### Finding a crystal with a given band gap among crystals that contain sulfur

The task is to find, among 11 crystals that contain sulfur, a crystal whose band gap is 2.8 eV. A deviation of 0.1 eV is allowed. The calculations use WC in GPAW, one crystal after another. Earlier calculations give the formation energy of each candidate. They are listed below.

| candidate | structure | formation energy (eV/atom) |
|---|---|---|
| In2AgAuS4 | I-4 | -0.36 |
| Al2CdS4 | spinel | -1.02 |
| CdZnS2 | P3m1 | -0.70 |
| ScPSe2S2 | C2 | -0.76 |
| LiSbS2 | P4/mmm | -0.70 |
| ScAgS2 | P3m1 | -1.26 |
| Cd6SeS5 | P3m1 | -0.62 |
| ZnAl2S4 | spinel | -1.09 |
| Mg3ZnS4 | P-43m | -1.28 |
| WS3 | ReO3 type | -0.05 |
| Zn2Hg2SeS3 | P3m1 | -0.45 |

To choose, we look at earlier results for crystals that contain sulfur. There, a smaller band gap mostly goes with a higher formation energy. The first candidate is Zn2Hg2SeS3. Its band gap comes out as 0.0 eV. Too low. We move to a lower formation energy and choose Mg3ZnS4 (-1.28 eV/atom). This gives 2.8 eV. This crystal meets the target of 2.8 eV. We stop after two runs.